## Finding the wanted band gap among crystals of space group I-43m that contain selenium

You want to know which of 8 crystals of space group I-43m that contain selenium comes to a band gap of 1.467 eV, give or take 0.070 eV. I work through them one at a time with r2SCAN in VASP 6.6.1.

The volume per atom of each candidate is known from earlier calculations and appears in the table below.

| candidate | volume per atom (Å³) |
|---|---|
| VAg3Se4 | 21.2 |
| VCu3Se4 | 18.0 |
| Na3VSe4 | 24.7 |
| VTl3Se4 | 29.9 |
| Na3SbSe4 | 26.3 |
| Na3PSe4 | 24.3 |
| TaTl3Se4 | 31.7 |
| Na3AsSe4 | 24.9 |

I let earlier results for crystals of space group I-43m that contain selenium guide the choice. In those, the band gap is mostly larger where the volume per atom is larger.

My first calculation is for TaTl3Se4 and gives 2.572 eV. That is too high, so I take a crystal with a smaller volume per atom next: Na3AsSe4, whose volume per atom is 24.9 Å³. It gives 0.923 eV. The linear estimate from the last two results points to a volume per atom of about 27.1 Å³. Na3SbSe4 is nearest among those left, with 26.3 Å³, and comes out at 1.418 eV. That is within the tolerance, so this is the crystal the search was for.